# Locating a crystal with a set refractive index among crystals that contain scandium

Calculations with PBE in VASP are made for one candidate at a time to find which of 11 crystals that contain scandium has a refractive index of 2.427 to within 0.040. The minimum direct gap of each candidate is known from earlier calculations and is listed below.

| candidate | minimum direct gap (eV) |
|---|---|
| Rb2KScH6 (Fm-3m) | 2.945 |
| Sc2AlInN4 (C2/m) | 1.834 |
| YSc2InN4 (R3m) | 1.568 |
| Sc2InN3 (Immm) | 1.629 |
| YScO3 (R3c) | 4.581 |
| Sc2AlGaN4 (Cm) | 1.519 |
| LaScBi2O6 (R3) | 3.128 |
| YScGaN3 (P3m1) | 1.830 |
| ScAlP2 (P3m1) | 1.792 |
| ScAl2InN4 (R-3m) | 2.337 |
| CuScO2 (P6_3/mmc) | 2.383 |

In earlier results for crystals that contain scandium, minimum direct gaps and refractive indices mostly moved in opposite directions: a larger minimum direct gap, a lower refractive index. This trend guides the selection here.

1. First candidate: YSc2InN4. Calculated refractive index: 3.145.
2. Above target. The next candidate, Rb2KScH6, has a larger minimum direct gap of 2.945 eV and returns 1.736.
3. By a linear estimate the target corresponds to a minimum direct gap of about 2.270 eV. The nearest remaining candidate, ScAl2InN4 (2.337 eV), gives 2.781.
4. The last two results, joined by a straight line, point to a minimum direct gap of roughly 2.543 eV. Next: CuScO2 (2.383 eV), result 2.421.

This crystal meets the target, and no further candidates need to be checked.